Matching a volume per atom within crystals of space group R3m

Target: a volume per atom of 18.25 Å³ ± 0.50 Å³, among 12 crystals of space group R3m. Each volume per atom is calculated individually with SevenNet-0 in SevenNet 0.13.0. The mean atomic mass of each candidate is already known:

```
candidate   mean atomic mass (u)
AlGa4As4N                  61.96
MgZn3Se4                   67.04
Si6GeSn                    44.98
AlAuAsBr                   94.69
ZnCd4Te4Se                110.44
Al3In2P4N                  44.85
GaAuTeSe                  118.32
ScInCdO4                   48.03
Si5Ge2C                    37.21
LaLuCO                     85.47
ZnCuIN                     67.46
MnZnS2                     46.11
```

Earlier results for crystals of space group R3m show that those with a higher mean atomic mass mostly have a larger volume per atom. This guides the choice of the next candidate.

Starting with GaAuTeSe, we obtain a volume per atom of 28.73 Å³.

Too high. The next candidate, ZnCuIN, has a lower mean atomic mass of 67.46 u and gives 18.16 Å³.

This is the crystal the search was looking for.